Matching a required band gap of HfSnSe2S2 (P-3m1) through the biaxial strain in the (0001) plane

I wanted to know at which biaxial strain in the (0001) plane the band gap of HfSnSe2S2 (P-3m1) would come to 0.363 eV, within 0.010 eV. This was worked out with r2SCAN+D3(BJ) calculations in GPAW 26.7.0. Calculations could be done only for the settings -1.5, -1, -0.5 and 0 %, and no values between or beyond these were available.

A first run was made at −1 %. It gave 0.387 eV. The value was above the target. Since one run could not show the direction, a second run was made at 0 %, which gave 0.499 eV. The last step had gone the wrong way, so the next run was made at −1.5 %, on the other side. It gave 0.327 eV. Although the target of 0.363 eV fell between the results of −1.5 % and −1 %, neither of these neighbouring settings came within the tolerance, so the search found no setting. The nearest result was 0.387 eV, obtained with −1 %. Linear interpolation placed the target at roughly −1.20 %.